### Memo: strain along [0001] under uniaxial stress needed to reach a target Fermi velocity for BaSi2 (CdI2 type)

Target: a Fermi velocity of 5.521 ×10⁵ m/s for BaSi2 (CdI2 type), within 0.010 ×10⁵ m/s. The setting varied is strain along [0001] under uniaxial stress, and the Fermi velocity is calculated with PBEsol using FLEUR. The crystal structures had been relaxed with r2SCAN before these calculations. Only the following settings can be checked: -2.4, -1.2, 0, +1.2 and +2.4 %.

A first calculation at 0 % returns 5.618 ×10⁵ m/s.

A second point is needed to find the direction, as the value is too high. At -2.4 % it is 5.816 ×10⁵ m/s.

On a linear estimate the target lies at about +1.2 %. Running at the nearest available setting, +1.2 %, yields 5.560 ×10⁵ m/s.

Right direction, but short of the target. Going on to +2.4 % gives 5.518 ×10⁵ m/s.

Result within tolerance: +2.4 %, giving 5.518 ×10⁵ m/s. Runs made: four runs.